Target: a volume per atom of 22.1 Å³ for In3Sb2N (Immm), within 0.1 Å³, set by pressure. Runs use LDA in SIESTA. The choice of setting is restricted to 0, 1.5, 3 and 4.5 GPa.

The search begins at 0 GPa, giving 22.4 Å³. With the value too high and given that pressure lowers the volume per atom, the next run uses 3 GPa. It gives 21.2 Å³. With the target between the results at 0 GPa and 3 GPa, the next run at 1.5 GPa gives 21.7 Å³. Between the neighbouring settings 0 GPa and 1.5 GPa, the results pass the target 22.1 Å³ without either coming within the tolerance. Setting 0 GPa comes closest, with 22.4 Å³. By linear interpolation the target would be reached at about 0.6 GPa.